# Finding the biaxial strain in the (10-10) plane that gives InSe (R3m) the wanted in-plane stress

Problem: at which biaxial strain in the (10-10) plane does the in-plane stress of InSe (R3m) reach -1.3 GPa, to within 0.1 GPa? We answer this with rev-vdW-DF2 calculations in VASP. Keep in mind that calculations are available only at -2.4, -1.2, +1.2 and +2.4 %, so the answer has to be one of these settings.

The first run, at -1.2 %, gives -0.6 GPa.

So far the result is too high. Recall that more stretching needs more tensile stress. Following that, we try -2.4 % next and obtain -1.4 GPa.

This is within the tolerance, so the search stops here.

An interpolation between the calculated points puts the exact value of -1.3 GPa at roughly -2.25 %.